The problem is to find which of 15 crystals of two elements has an elastic constant C44 of 24.14 GPa, within 5.00 GPa. The elastic constant C44 is calculated with WC in SIESTA, for one candidate at a time. The table below lists the volume per atom of the candidates, as obtained in earlier calculations.

```
candidate,structure,volume per atom (Å³)
InP,zinc blende,25.89
ScRu,CsCl type,16.01
NiAu3,Cu3Au type,15.54
KH,rock salt,22.19
VH2,fluorite,6.06
Zn2Sn,antifluorite,21.17
SrO,NiAs type,16.49
CdSe,zinc blende,27.86
InN,zinc blende,15.89
Ni3Ru,Cu3Au type,11.20
FeSi,P2_13,10.77
MgZn,P4/mmm,17.08
InP,wurtzite,25.89
CsH,rock salt,30.71
AuSn,NiAs type,23.01
```

For crystals of two elements, earlier results indicate that the elastic constant C44 is mostly lower where the volume per atom is larger. The choice of candidate is guided accordingly. For FeSi, the first candidate, the elastic constant C44 is found to be 140.49 GPa. The value lies above the target, which points to a crystal with a larger volume per atom. For CdSe, with 27.86 Å³, the result is 20.84 GPa. This crystal is therefore the one sought, and the search ends here.